# Screening point defects in crystals that contain oxygen for a specified defect formation energy

Among 10 point defects in crystals that contain oxygen, a defect formation energy of 5.0 eV, within 0.2 eV, is sought. Each candidate is calculated in turn with LDA in SIESTA. Values of the maximum shift of a host atom, taken from earlier calculations, are listed for all candidates.

```json
[
  {"candidate": "ZrO2", "crystal structure": "Ccce", "defect": "Zr vacancy, +2% biaxial strain in the (110) plane, cell of 23 atoms", "max. shift of a host atom (Å)": 0.4},
  {"candidate": "Li3ClO", "crystal structure": "Pm-3m", "defect": "O vacancy, cell of 39 atoms", "max. shift of a host atom (Å)": 0.0},
  {"candidate": "HfSnO4", "crystal structure": "Cmmm", "defect": "Sn-on-Hf antisite, cell of 24 atoms", "max. shift of a host atom (Å)": 0.0},
  {"candidate": "Mg2ZnCdO4", "crystal structure": "P3m1", "defect": "Zn vacancy, cell of 31 atoms", "max. shift of a host atom (Å)": 0.2},
  {"candidate": "Zn4SiGeO8", "crystal structure": "I-4", "defect": "Zn interstitial, cell of 29 atoms", "max. shift of a host atom (Å)": 2.3},
  {"candidate": "Ba3Zr2O7", "crystal structure": "I4/mmm", "defect": "O vacancy (site 1 of 3), cell of 23 atoms", "max. shift of a host atom (Å)": 0.1},
  {"candidate": "MgZn2O3", "crystal structure": "Cmc2_1", "defect": "O interstitial, cell of 25 atoms", "max. shift of a host atom (Å)": 1.0},
  {"candidate": "MgZnO2", "crystal structure": "Cm", "defect": "O vacancy (site 5 of 6), cell of 23 atoms", "max. shift of a host atom (Å)": 0.2},
  {"candidate": "SiSn3O8", "crystal structure": "Cmmm", "defect": "O vacancy (next to 3 Sn), cell of 23 atoms", "max. shift of a host atom (Å)": 0.3},
  {"candidate": "K2SnO3", "crystal structure": "Pnma", "defect": "K vacancy, cell of 23 atoms", "max. shift of a host atom (Å)": 0.3}
]
```

Within point defects in crystals that contain oxygen, earlier results show maximum shift of a host atom and defect formation energy mostly moving in opposite directions, a larger maximum shift of a host atom with a lower defect formation energy. This guides the search.

The first candidate is the K vacancy in K2SnO3, with a defect formation energy of 4.6 eV. The result lies below the target, so the O vacancy in MgZnO2 is tried next, as its maximum shift of a host atom is smaller (0.2 Å). It gives 5.1 eV. This meets the target within the tolerance, so the search ends here with this crystal.